Selecting from crystals that contain tantalum by their elastic constant C44

Among 8 crystals that contain tantalum, which one reaches an elastic constant C44 of 93.8 GPa within 4.0 GPa? The elastic constant C44 is calculated for a single candidate at a time, using PET-OMat-S in UPET. From earlier calculations, the formation energy of each candidate is already known, and the table below lists these values.

| candidate | structure | formation energy (eV/atom) |
|---|---|---|
| TiTaNb2C2 | P3m1 | -0.5713 |
| TiTaNb2Ni8 | R3m | -0.2382 |
| Ta2SiN | P4/mmm | -0.0545 |
| MgTaHg6 | P-6m2 | 0.2492 |
| TaWC2 | P4/mmm | -0.1677 |
| TaRuN | P4/nmm | -0.6433 |
| HfTaNb2N4 | P-6m2 | -1.2535 |
| Ti2TaC2N | P-3m1 | -1.1359 |

For crystals that contain tantalum, earlier results suggest that the elastic constant C44 is mostly lower where the formation energy is higher. We let this guide the search.

For the first candidate, TaWC2, the calculation gives 125.3 GPa.

That is too high, so next comes a crystal with a higher formation energy: MgTaHg6, whose formation energy is 0.2492 eV/atom. It gives 15.0 GPa.

The straight line through the last two results meets the target at a formation energy of about -0.0486 eV/atom, so Ta2SiN, with -0.0545 eV/atom, comes next. It gives 41.6 GPa.

After three runs, the search stops without finding the crystal. The rule behind the search places its formation energy between -0.1677 eV/atom and -0.0545 eV/atom, and no candidate left untried has a value there. The nearest we came was TaWC2, with 125.3 GPa.